The question is this. At which pressure does the basal-plane Drude plasma energy of TiCu (P4/nmm) reach 4.67 eV, within 0.01 eV? We answer it with calculations using PBE in VASP. The choice is restricted. Runs are possible at 0, 2, 4, 6 and 8 GPa, and not at values in between.

At 4 GPa, the starting point, the value comes out as 4.58 eV. That is too low. One run does not show which way to go, so a second run follows at 2 GPa. It gives 4.51 eV. A linear estimate from the last two runs puts the target at about 6.6 GPa. The closest setting we can use is 6 GPa, and it gives 4.63 eV. A straight line through the last two runs reaches the target at about 7.3 GPa. The nearest available setting is 8 GPa, which gives 4.67 eV. We are now within the tolerance, and the search is complete.